### Candidates for a target Debye temperature among crystals that contain indium

Question: which of 15 crystals that contain indium has a Debye temperature of 157.3 K, within 10.0 K? The Debye temperature is calculated with PET-OMat-S in UPET 0.3.1, one candidate at a time. Known mean atomic mass of the candidates:

| candidate | structure | mean atomic mass (u) |
|---|---|---|
| AlGaIn2Sb4 | Cm | 101.7 |
| YSc3In4N8 | P3m1 | 49.7 |
| InAgSe2 | Amm2 | 95.2 |
| In3SbAsP | Imm2 | 95.4 |
| AlIn2SbP2 | Imm2 | 73.4 |
| Al2Ga2InSb5 | Cm | 91.7 |
| La3InN | Pm-3m | 109.1 |
| V2Zn5In | C222 | 68.0 |
| InAuSn3 | Cc | 133.6 |
| In7As3P4 | R3m | 82.3 |
| Cr6InSi | Pm-3 | 56.9 |
| Y2Sc2InN5 | R3m | 45.3 |
| Al3InP4 | P-43m | 40.0 |
| In5Sb2As2P | R3m | 99.8 |
| In8Ni2AgAu | P422 | 111.7 |

Trend for crystals that contain indium from earlier results: higher mean atomic mass, mostly lower Debye temperature. The search follows this trend.

V2Zn5In is taken first. Result: 192.3 K. Too high. Moving to a higher mean atomic mass, AlIn2SbP2 (73.4 u) is calculated next and gives 278.6 K. The result for AlIn2SbP2 moved away from the target, against the rule of thumb. The mean atomic mass is therefore not all that counts. The search continues. Since the result exceeds the target, the search turns to In3SbAsP, whose mean atomic mass is higher, at 95.4 u. Its result is 222.7 K. From the last two results, a linear estimate places the target at a mean atomic mass of about 121.1 u. The candidate nearest to this is In8Ni2AgAu, with a mean atomic mass of 111.7 u. It gives 152.6 K. This crystal satisfies the tolerance for the target value 157.3 K, which ends the search after four runs.